Screening of crystals that contain antimony for a target mean nearest-neighbour distance

This record covers a search among 10 crystals that contain antimony for a mean nearest-neighbour distance of 2.455 Å within 0.030 Å. The mean nearest-neighbour distance of each candidate was calculated individually, using LDA in GPAW. The mean atomic mass of each candidate was already known and is listed below.

<table>
<tr><th>candidate</th><th>structure</th><th>mean atomic mass (u)</th></tr>
<tr><td>GaBSbN</td><td>P-6m2</td><td>54.1</td></tr>
<tr><td>Hg3Sb</td><td>Cu3Au type</td><td>180.9</td></tr>
<tr><td>AlGaSbAs</td><td>I2_12_12_1</td><td>73.3</td></tr>
<tr><td>Al2In2SbAs3</td><td>Amm2</td><td>78.8</td></tr>
<tr><td>Al2BSb3</td><td>P3m1</td><td>71.7</td></tr>
<tr><td>BiSbTe3</td><td>R3m</td><td>142.7</td></tr>
<tr><td>NiSbS</td><td>P2_13</td><td>70.8</td></tr>
<tr><td>Bi2Sb2Te5S</td><td>P1</td><td>133.2</td></tr>
<tr><td>Rh2Sb</td><td>antifluorite</td><td>109.2</td></tr>
<tr><td>Ga2SbAs</td><td>P-4m2</td><td>84.0</td></tr>
</table>

Previous results for crystals that contain antimony had shown that a higher mean atomic mass was mostly accompanied by a larger mean nearest-neighbour distance, and the next pick was based on this. Run one was done for NiSbS and gave 2.376 Å. To bring the value up, a higher mean atomic mass was needed. Al2In2SbAs3, at 78.8 u, was calculated and returned 2.520 Å. A straight line through the last two results put the target at a mean atomic mass of about 75.2 u. Of the remaining candidates, AlGaSbAs came nearest (73.3 u) and gave 2.493 Å. Since the value exceeded the target, Al2BSb3 was chosen for its lower mean atomic mass of 71.7 u. The result was 2.445 Å. This crystal matched the requirement, and the search ended after four runs.